Li2Te (antifluorite): share of Li replaced by Na required for a specified bulk modulus

For Li2Te (antifluorite), the share of Li replaced by Na is varied until the bulk modulus reaches 27.2 GPa within 0.1 GPa. All runs use PET-OMAD-S in UPET 0.3.1. Runs are available only at the following settings: 0, 25, 62.5, 75 and 100 %.

The initial run is made at 75 % and gives 20.9 GPa. This is too low, and one run does not show which way to go. A second run at 62.5 % gives 21.4 GPa. The direction was right, the step too small. Continuing to 25 % gives 27.2 GPa. The target of 27.2 GPa is met within the tolerance after three runs.